This study addressed the pressure required for a change in volume per atom of -24.261 % in AlH3 (R-3c), within 0.700 %. The change in volume per atom was calculated with PBEsol using Quantum ESPRESSO 7.5. Only the settings 5, 10, 15 and 20 GPa were available for the calculations.

At 15 GPa, the initial run resulted in -20.651 %. With the value above the target and only one run available, the direction was unknown. A second run at 5 GPa gave -10.022 %.

A linear estimate from the last two runs placed the target near 18.4 GPa. The run at 20 GPa, the closest available setting, yielded -24.220 %. With this value within the tolerance, the search ended.